# Progress on screening crystals that contain sulfur by density

This search goes through 12 crystals that contain sulfur looking for a density of 3.4 g/cm³, within 0.1 g/cm³. We run PBEsol in CP2K on one candidate at a time.

Here is the mean atomic mass of each candidate, which we already know:

| candidate | mean atomic mass (u) |
|---|---|
| Zr2SiGeS2 (P-4m2) | 57.9 |
| Mn2SeS (P3m1) | 55.2 |
| Li2CoSnS4 (I-42m) | 40.0 |
| ZrHfSn2S8 (C222) | 63.6 |
| WS (WC type) | 108.0 |
| BaCa7Zn4S12 (Pm) | 44.3 |
| BaTiS3 (Amm2) | 56.3 |
| Ga2S3 (R-3c) | 47.1 |
| Hf2WSnS8 (C2/m) | 76.3 |
| Hg2Sn2PbS5 (I4/mmm) | 100.6 |
| ZnIn2S4 (Ama2) | 60.5 |
| Cd4Te2SeS (Pm) | 102.0 |

Among crystals that contain sulfur, a higher mean atomic mass has mostly gone with a higher density in earlier results, so that is our guide here. First up is ZnIn2S4, with a density of 4.3 g/cm³. The value is too high, so we went for Mn2SeS, which has a lower mean atomic mass of 55.2 u. It gives 3.9 g/cm³. A straight line through the last two results puts the target at a mean atomic mass of about 48.6 u. Of the candidates left, Ga2S3 comes closest, with 47.1 u, and it gives 4.3 g/cm³. With Ga2S3, the value went the wrong way. So the mean atomic mass is only part of the picture, and we continue. To bring the value down to the target, we chose a crystal with a lower mean atomic mass, namely Li2CoSnS4 at 40.0 u. The result is 3.2 g/cm³. Going by a linear estimate from the last two results, the target lies at a mean atomic mass of about 41.3 u. The best match left is BaCa7Zn4S12 at 44.3 u, giving 3.4 g/cm³. This is the one we were looking for, found after five runs.